How to pick, from crystals that contain germanium, a crystal with a given bulk modulus

Suppose we need a crystal with a bulk modulus of 143.5 GPa, within 9.0 GPa, and we have 13 crystals that contain germanium to choose from. The bulk modulus is calculated with r2SCAN in the unnamed plane-wave code, one candidate at a time. We can draw on earlier calculations here, since they give the volume per atom of every candidate. The table that follows summarizes them.

| candidate | structure | volume per atom (Å³) |
|---|---|---|
| NiGe | Pnma | 13.29 |
| SiGe3Sn2 | Imm2 | 26.00 |
| Si9Ge2Sn | Cm | 21.61 |
| V2Mo2Si7Ge | Cm | 13.20 |
| GePb4C3 | P-4m2 | 21.79 |
| NaZnGe | P4/nmm | 20.11 |
| FeCoRuGe | P3m1 | 12.49 |
| Si6Ge5Sn | P31m | 22.21 |
| Si3GeO8 | C2/m | 8.15 |
| SiGeO4 | I-4 | 15.26 |
| GeSn5N8 | I-4 | 14.25 |
| SiGe2SnO8 | Pm | 9.57 |
| WMoSiGe3 | Cm | 14.63 |

A helpful pattern comes from earlier results for crystals that contain germanium: when the volume per atom is larger, the bulk modulus is mostly lower. We use this to decide where to look.

The first candidate is NaZnGe, and the calculation gives a bulk modulus of 38.1 GPa. The result is too low. Following our rule, we turn to NiGe, which has a smaller volume per atom of 13.29 Å³, and obtain 149.5 GPa. Since this result falls within the tolerance, we have found the crystal that matches 143.5 GPa, after two runs.